The task is to find the biaxial strain in the (0001) plane at which VWS4 (P-3m1) has a maximum atomic spin moment of 0.650 μB, to within 0.010 μB. I use PBE+D3(BJ) in VASP 6.6.1 for the runs. The workflow only runs at a fixed set of settings, so I can choose among -2, -1, 0, +1 and +2 % and no other values.

The first run, at +1 %, gives 0.735 μB. Since the result is too high and one point does not show the direction, I add a run at 0 %. It yields 0.714 μB. The straight line through the last two results crosses the target at about −3.0 %. At the nearest setting, −2 %, I get 0.605 μB. From the last two runs, a linear estimate gives roughly −1.2 %. I use −1 %, as close as the settings allow, and get 0.675 μB. The search ends without a match. The target of 0.650 μB lies between the results for −2 % and −1 %, two neighbouring settings, but neither result is within the tolerance. The closest is −1 %, with 0.675 μB. A straight line between the two results reaches the target at about −1.4 %.

The table below lists every run described above, in the order I made them.

| strain (%) | max. spin moment of an atom (μB) |
|---|---|
| 1 | 0.735 |
| 0 | 0.714 |
| −2 | 0.605 |
| −1 | 0.675 |